We determine the share of P replaced by N at which the mean nearest-neighbour distance of AlP (zinc blende) reaches 2.0909 Å within 0.0100 Å, using PBEsol calculations in Quantum ESPRESSO 7.5. Calculations are available only at the following settings: 0, 25, 50, 75 and 100 %.

An initial run at 75 % gives 1.9926 Å. The value falls short of the target, and the direction of change is not yet known. A run at 25 % gives 2.1213 Å. The target lies between the results at 25 % and 75 %. So the next run is at 50 %, between them. It gives 2.0583 Å. The target of 2.0909 Å falls between the results of the adjacent settings 25 % and 50 %, and neither result lies within the tolerance, so no setting qualifies. The best available is 25 %, giving 2.1213 Å. Interpolating linearly gives an estimate of about 37 %.

For reference, the full set of runs is tabulated below in order of execution.

| share replaced (%) | mean nearest-neighbour distance (Å) |
|---|---|
| 75 | 1.9926 |
| 25 | 2.1213 |
| 50 | 2.0583 |